### Identification of a crystal with a given ionisation energy among films that contain cadmium

The question is which of 9 films that contain cadmium has an ionisation energy of 6.5 eV, within 0.2 eV. The ionisation energy is calculated for one candidate at a time with HSE06@PBE in GPAW. The geometries on which these values rest were obtained by relaxation with PBE. The band gap of each candidate is known from earlier calculations and is listed in the following table.

| candidate | crystal structure | film | band gap (eV) |
|---|---|---|---|
| SrCd2P2(0001) | P-3m1 | 22.0 Å | 1.4 |
| CdPbTeS(11-20) | R3m | 8.5 Å | 2.4 |
| CdMoSnO6(11-20) | P312 | 5.3 Å | 4.1 |
| Cd2P3Cl(001) | C2/c | 11.3 Å | 0.4 |
| Zn2CdSeS2(100) | Imm2 | 4.0 Å | 3.3 |
| Cd3TeSeS(010) | Imm2 | 8.9 Å | 1.8 |
| CdAs(001) | Pbca | 4.1 Å | 1.6 |
| CdPbSeS(11-20) | R3m | 6.2 Å | 2.7 |
| Cd3Cl2F4(111) | – | 10 Å, Cl at the surface | 4.1 |

Among films that contain cadmium, a larger band gap has mostly gone with a higher ionisation energy in earlier results, and the choice is made accordingly. The search begins with SrCd2P2(0001). Its ionisation energy is 4.6 eV. Since the value is too low, the search moves to a larger band gap and takes CdPbSeS(11-20) (2.7 eV), which yields 5.7 eV. The last two results, connected by a straight line, point to a band gap of about 3.6 eV. The next candidate is therefore Zn2CdSeS2(100), whose band gap of 3.3 eV is closest. Its result is 6.6 eV. With this result the search among the crystals is complete, after three runs.